Which of 14 films that contain indium has an electron affinity of 3.53 eV, within 0.06 eV? The electron affinity is calculated for one candidate at a time with HSE03 in VASP. Before these calculations, all structures had been relaxed with r2SCAN.

The table below lists the band gap of each candidate, taken from earlier calculations.

```json
[
  {"candidate": "NbInO4(001)", "crystal structure": "P2/c", "film": "5.1 Å", "band gap (eV)": 3.85},
  {"candidate": "Al2InSb3(010)", "crystal structure": "Imm2", "film": "20.0 Å", "band gap (eV)": 1.02},
  {"candidate": "GaIn2Sb3(010)", "crystal structure": "Imm2", "film": "6.8 Å", "band gap (eV)": 0.46},
  {"candidate": "CuInS2(110)", "crystal structure": "I-42d", "film": "7.8 Å", "band gap (eV)": 1.55},
  {"candidate": "Ga2InAs3(010)", "crystal structure": "Imm2", "film": "12.5 Å", "band gap (eV)": 1.22},
  {"candidate": "Sc5InN6(100)", "crystal structure": "C2/m", "film": "14.3 Å", "band gap (eV)": 0.99},
  {"candidate": "InSb(110)", "crystal structure": "zinc blende", "film": "6.9 Å", "band gap (eV)": 0.61},
  {"candidate": "Al2In3As5(11-20)", "crystal structure": "R3m", "film": "8.4 Å", "band gap (eV)": 1.64},
  {"candidate": "AlGaIn3P5(11-20)", "crystal structure": "R3m", "film": "8.1 Å", "band gap (eV)": 1.90},
  {"candidate": "Al3GaInP5(11-20)", "crystal structure": "R3m", "film": "3.9 Å", "band gap (eV)": 2.69},
  {"candidate": "Sc3InN4(100)", "crystal structure": "I4/mmm", "film": "6.8 Å", "band gap (eV)": 2.07},
  {"candidate": "GaIn2SbAs2(100)", "crystal structure": "Imm2", "film": "4.3 Å", "band gap (eV)": 1.91},
  {"candidate": "InAs(001)", "crystal structure": "Pa-3", "film": "11.3 Å", "band gap (eV)": 0.72},
  {"candidate": "In5Sb3P2(100)", "crystal structure": "Imm2", "film": "4.4 Å", "band gap (eV)": 1.84}
]
```

Since earlier results for films that contain indium show a smaller electron affinity mostly where the band gap is larger, the candidates are chosen with this in mind.

Starting with InSb(110), the calculation gives 4.26 eV.

For Al2In3As5(11-20), chosen for its larger band gap of 1.64 eV after a result that was too high, the calculation gives 3.76 eV.

A straight line through the last two results puts the target at a band gap of about 2.11 eV. Of the candidates left, Sc3InN4(100) comes nearest (2.07 eV), and it gives 2.30 eV.

The last two results, joined by a straight line, point to a band gap of about 1.71 eV. Taking In5Sb3P2(100) (1.84 eV), the closest remaining, gives 3.50 eV.

Since the result falls within the tolerance of the target, this crystal is the answer and the search ends.